# SnSeS (single layer): adjusting biaxial strain in its plane to reach a set film height

This search aimed to find the biaxial strain in its plane that brings the film height of SnSeS (single layer) to 2.996 Å, within 0.004 Å. All runs used PET-MAD-S 1.6 in UPET. The possible settings were -1.6, -0.8, 0, +0.8 and +1.6 %, and runs were restricted to these.

A first run was made at -0.8 % and gave 3.055 Å.

Too high. With only one point the direction was unclear, so we ran a second calculation at +0.8 %, which gave 3.014 Å.

A straight line through the last two runs reached the target at about +1.50 %. The nearest available setting was +1.6 %, which gave 2.993 Å.

This was within the tolerance, so the search ended after three runs.